At what pressure does InPd (CsCl type) get a shortest interatomic distance of 2.769 Å, within 0.004 Å? Calculations with PBEsol in the unnamed plane-wave code answer that. As for the grid, it covers -2, -1, 0, 0.3, 0.7, 1.5, 3, 5, 7.5 and 10 GPa and nothing in between, since no other settings could be run.

At 0 GPa, the first calculation comes out at 2.812 Å. Given that pressure usually brings the atoms closer together and that the result is too high, 0.7 GPa is next. That run returned 2.807 Å. Drawing a straight line through the last two points puts the target near 6.02 GPa. At 5 GPa, the closest setting available, the result is 2.781 Å. Linearly, the last two runs point to about 6.98 GPa. I used 7.5 GPa, the nearest setting, and got 2.767 Å. With that, the target is met within tolerance and no further runs are needed.